A target c-axis Drude plasma energy among crystals that contain copper

We look for a c-axis Drude plasma energy of 3.07 eV, within 0.08 eV, among 11 crystals that contain copper. One crystal is calculated at a time. The method is PBE, and the program is GPAW 26.7.0.

The following values of the Fermi velocity were calculated earlier. There is one per candidate.

```
candidate  structure  mean Fermi velocity (×10⁵ m/s)
Ti2AlCu       P4/mmm                            2.96
CuIr          P4/mmm                            3.33
CuPt          P4/mmm                            4.09
Co2Cu      CdI2 type                            3.98
AlCu         WC type                            8.36
CoCu         WC type                            3.28
AlCuPt2       P4/mmm                            5.90
NiCu         WC type                            3.27
AlCuPt          P3m1                            6.92
AlCuMo2       P4/mmm                            5.51
CuPd       CsCl type                            3.73
```

Earlier results for crystals that contain copper show a trend. Those with a higher Fermi velocity mostly have a higher c-axis Drude plasma energy. This trend guides the choice of candidates.

For NiCu, the first candidate, the c-axis Drude plasma energy is 4.42 eV. The last result is too high. A lower Fermi velocity should help, so Ti2AlCu (2.96 ×10⁵ m/s) is calculated. It gives 3.09 eV. This crystal meets the target. No further candidates were checked.